**The maximum atomic spin moment of films with (10-10) faces and the search for a target value**

Using PBEsol in GPAW, we calculate the maximum atomic spin moment of 14 films with (10-10) faces one by one until a value of 1.4 μB, within 0.1 μB, is found. Before these calculations, the structures were relaxed with a different method, PBE.

For each candidate, the density of states near the Fermi level is already known from earlier calculations, and we list it below.

```
candidate            crystal structure                     film  DOS within 0.2 eV of the Fermi level (states/eV per atom)
Nb3Mn3Bi2As4(10-10)                  –   9 Å, Bi at the surface                                                       0.78
Co(10-10)                          hcp                   10.8 Å                                                       0.95
Mn3Bi2As(10-10)                      –  11 Å, As at the surface                                                       0.48
FePt(10-10)                       R-3m                    6.3 Å                                                       1.00
MnSb(10-10)                  NiAs type                   14.2 Å                                                       0.58
Co4Rh(10-10)                         –  11 Å, Rh at the surface                                                       1.02
Nb3Mn3As4P2(10-10)                   –    9 Å, P at the surface                                                       0.75
Ta4V2C3(10-10)                       –    8 Å, V at the surface                                                       0.72
NbMnAs2(10-10)                       –   9 Å, As at the surface                                                       0.76
MnBi(10-10)                          –  11 Å, Bi at the surface                                                       0.52
Nb3Mn3Sn2As4(10-10)                  –   9 Å, Sn at the surface                                                       0.86
AlCo(10-10)                       R-3m                    3.9 Å                                                       1.04
Mn3Bi2P(10-10)                       –   11 Å, P at the surface                                                       0.51
CoCu(10-10)                  NiAs type                    8.6 Å                                                       1.01
```

For films with (10-10) faces, earlier results indicate that the maximum atomic spin moment is mostly smaller where the density of states near the Fermi level is higher. The choice of candidates follows this trend.

1. For NbMnAs2(10-10), the first candidate, the calculation yields 3.3 μB.
2. We are above the target, so a crystal with a higher density of states near the Fermi level comes next. For AlCo(10-10), with 1.04 states/eV per atom, the value is 1.4 μB.

This crystal therefore meets the target of 1.4 μB within the tolerance, and the search ends after two runs.